At which strain along [010] under uniaxial stress does CoNiRu2Si8 (Cm) attain a volume per atom of 13.509 Å³, within 0.008 Å³? The question was addressed by a series of PBEsol calculations in GPAW. Runs can be carried out at -2, -1, 0, +1 and +2 % and at no other settings.

Starting at 0 % gave 13.578 Å³. As the result is too high and stretching a crystal usually gives it more volume, the search was moved accordingly. With -1 %, 13.541 Å³ was obtained.

Joining the last two results by a straight line puts the target at roughly -1.9 %. At -2 %, the nearest available setting, the result was 13.507 Å³. The required value of 13.509 Å³ is reproduced within the tolerance. No further settings were tried.